For LiRh3 (Imm2), we look for the biaxial strain in the (100) plane at which the density comes to 9.545 g/cm³, allowing 0.020 g/cm³ either way. We use PBE in VASP 6.6.1 for each calculation. We can only run the calculations at the following settings: -1.6, -0.8, 0, +0.8 and +1.6 %. Values in between are not available.

At 0 %, the first calculation gives 9.667 g/cm³.

Our result is too high, so we need to move the setting. We know that stretching a crystal usually lowers its density. That points us to +0.8 %, which gives 9.557 g/cm³. We have hit the target of 9.545 g/cm³ closely enough, so no more runs are needed. In total the search took two runs.